## Finding a crystal with the right volume per atom among crystals that contain antimony

Which of 11 crystals that contain antimony has a volume per atom of 8.84 Å³, within 0.50 Å³? We calculate the volume per atom with GFN1-xTB in tblite, one candidate at a time. Each candidate's mean atomic mass is known in advance and appears in the table.

```
candidate,mean atomic mass (u)
Al2Ga4SbAs4P (C2),65.4
Ga4SbAs2P (P-42m),72.7
In4SbAs2P (Pmm2),95.2
AlIn3SbP3 (Cm),73.3
Al4Ga4SbAs7 (Pm),64.6
AlGa3SbP3 (Pmm2),56.4
Al2Ga2SbAs3 (P-4m2),67.5
Al5SbAs2P2 (Imm2),46.8
Ga2InSbN4 (P-42m),54.0
Ga6SbAs4P (P3m1),72.6
B4SbN3 (P-43m),25.9
```

Earlier results for crystals that contain antimony show that those with a higher mean atomic mass mostly have a larger volume per atom. We can use this to guide our choice.

First up is Ga2InSbN4, for which we obtain 14.12 Å³. We are above the target, so we go to Al5SbAs2P2, whose mean atomic mass of 46.8 u is lower. This gives 22.15 Å³. For Al5SbAs2P2 the value went the wrong way, which the rule of thumb did not predict. This shows the mean atomic mass is only part of the story, and the search continues. To bring the value down toward the target, we try B4SbN3, with a lower mean atomic mass of 25.9 u. The result is 8.69 Å³. This crystal matches the target closely enough, and the search is complete.